The band gap of 10 crystals that contain oxygen is computed candidate by candidate at the LDA+U level in Quantum ESPRESSO until a value of 2.51 eV within 0.10 eV is obtained. Earlier calculations provide the volume per atom of every candidate, and these values are collected below.

| candidate | volume per atom (Å³) |
|---|---|
| MgAl2O4 (spinel) | 9.3 |
| Ba2TiSiO6 (Fm-3m) | 11.4 |
| TiO2 (I4_1/amd) | 11.2 |
| Zn2SiO4 (spinel) | 9.4 |
| Mg3ZnO4 (Pm-3m) | 9.1 |
| TiSiO4 (I4_1md) | 8.9 |
| Ti2SiO2 (I-4m2) | 15.2 |
| Ti2CO2 (I-4m2) | 12.0 |
| MgZnO2 (P4/mmm) | 9.2 |
| ZnGeO2 (Cmmm) | 14.3 |

Earlier results for crystals that contain oxygen show that a larger volume per atom mostly goes with a smaller band gap, and this trend is used to guide the choice of candidates.

Calculation of the first candidate, Zn2SiO4, gives 3.10 eV. A larger volume per atom is sought next because the value is too high, and Ba2TiSiO6, with a volume per atom of 11.4 Å³, gives 2.56 eV. The target of 2.51 eV is thus met by this crystal, and no further candidates were examined.